Tuning the mean nearest-neighbour distance of GeSe (single layer) by biaxial strain in its plane

Objective: find the biaxial strain in its plane at which the mean nearest-neighbour distance of GeSe (single layer) reaches 2.4980 Å within 0.0008 Å. Each run is a PBEsol calculation in GPAW. Runs are available only at the following settings: -1.5, 0, +1.5 and +3 %.

First run: setting 0 %, result 2.5080 Å. Result too high. To establish the direction, the next run is at +3 %: 2.4978 Å. This is within the tolerance, and the search ends. An interpolated estimate for reaching exactly 2.4980 Å is +2.94 %.